Among 9 crystals that contain hydrogen, the one with a volume per atom of 19.384 Å³, within 0.400 Å³, was sought. The volume per atom was calculated for one candidate at a time with PBEsol in GPAW.

Known values of mean atomic mass for the candidates are given in the table.

| candidate | mean atomic mass (u) |
|---|---|
| Rb2MgZnH6 (Fm-3m) | 26.67 |
| MgZnTl2H6 (Fm-3m) | 50.45 |
| KPTeH2O3 (Cm) | 30.96 |
| CsH (rock salt) | 66.96 |
| Sr2Al3Ge3PbH3 (R3) | 57.02 |
| CdSnH3F3 (Pmmm) | 36.39 |
| TiCuPbH6 (F-43m) | 36.07 |
| CaH2 (P6_3/mmc) | 14.03 |
| BaV2H2 (P-3m1) | 48.25 |

Earlier results for crystals that contain hydrogen show that those with a higher mean atomic mass mostly have a larger volume per atom. This relation was used to guide the choice of candidates. For Rb2MgZnH6, the first candidate, the calculation gave 12.581 Å³. This result is too low, so a candidate with a higher mean atomic mass was taken next: BaV2H2, with a mean atomic mass of 48.25 u. It gave 15.873 Å³. As the value fell short of the target, Sr2Al3Ge3PbH3, whose mean atomic mass is higher at 57.02 u, was calculated next and gave 18.915 Å³. Too low a result led to the choice of a crystal with a higher mean atomic mass, namely CsH (66.96 u), which yielded 30.562 Å³. The search was concluded without a match. On the basis of the results obtained and the rule by which the search was guided, the sought crystal would be expected to have a mean atomic mass between 57.02 u and 66.96 u, but none of the remaining untried candidates falls in that range. The closest value found was that of Sr2Al3Ge3PbH3, at 18.915 Å³.